Which strain along [100] under uniaxial stress gives PbTiO3 (P4mm) a transverse strain of 0.706 %, within 0.200 %? Runs with PBE in CP2K settle the question. Calculations are available only at the following settings: -3, -1.5, +1.5 and +3 %.

The search begins at −3 %, with a result of 1.616 %.

The result is too high, and because a crystal that is stretched in one direction usually shrinks across it, the next setting is +1.5 %. It yields −0.715 %.

By a linear estimate, the target lies at about −1.2 %. The next run uses the nearest available setting, −1.5 %, and gives 0.794 %.

The target of 0.706 % is thus met within the tolerance, and the search stops here.